Which of 12 crystals of three elements has an effective electron mass of 0.305 mₑ, within 0.020 mₑ? We calculate the effective electron mass one candidate at a time with r2SCAN+D3(BJ) in the unnamed code.

Known values of the minimum direct gap, taken from earlier calculations, are given for all candidates in the table.

```
candidate	structure	minimum direct gap (eV)
MgP2O6	C2/m	6.23
BiTeBr	Pnma	1.49
MgHgTe2	I-42d	1.30
Bi4Sb2Te9	C2/m	0.60
Zn6Se5S	R3	2.09
Zn3Te2Se	P3m1	1.08
SrTiO3	P6_3/mmc	2.25
LaAlO3	cubic perovskite	4.14
Ta3SbO10	Pmm2	2.75
H8SeC13	P2/c	2.54
B2PN	P-6m2	0.56
AlGaTe2	P3m1	1.53
```

Earlier results for crystals of three elements show that those with a larger minimum direct gap mostly have a larger effective electron mass. This guides the choice of candidates. First up is Zn6Se5S: 0.142 mₑ. Too low. Moving to a larger minimum direct gap, we try H8SeC13 (2.54 eV) and get 2.251 mₑ. The linear estimate from the last two results is a minimum direct gap of about 2.12 eV. SrTiO3, with 2.25 eV, is nearest among those left and gives 0.682 mₑ. The search ends without a match. Going by the results so far and the rule that guided the search, the wanted crystal should have a minimum direct gap between 2.09 eV and 2.25 eV, but none of the untried candidates falls in that range. The closest result came from Zn6Se5S, at 0.142 mₑ.